At which pressure does SnTeSe (P6_3mc) have a lattice parameter c of 11.8912 Å? A deviation of up to 0.0020 Å is accepted. The search uses PBE+D3(BJ) calculations run in GPAW. Runs are possible only at the following settings: 0, 0.5, 1 and 1.5 GPa.

Run 1: 0 GPa. Result: 11.9240 Å.

The current value is too high. It is known that pressure usually shortens the lattice parameters. The next setting is chosen on that basis. The run uses 1 GPa. It gives 11.8913 Å.

The tolerance is met. The search concludes with two runs in total.